Strain along [001] under uniaxial stress as a control parameter for the uniaxial stress of TiV2W3N6 (Imm2)

Calculations at the PBE level with VASP were used to find the strain along [001] under uniaxial stress for which the uniaxial stress of TiV2W3N6 (Imm2) equals -19.024 GPa to within 2.000 GPa. No runs are possible at settings other than -3, -1.5, +1.5 and +3 %.

A first run at +3 % gave 16.017 GPa.

The value obtained so far was too high. Since more stretching needs more tensile stress, the search moved to +1.5 %, which gave 8.285 GPa.

A linear estimate from the previous two runs suggests -3.8 %. Accordingly, -3 % was chosen as the nearest available setting, yielding -18.124 GPa.

With this value, the target is reproduced within the tolerance, and the search was terminated.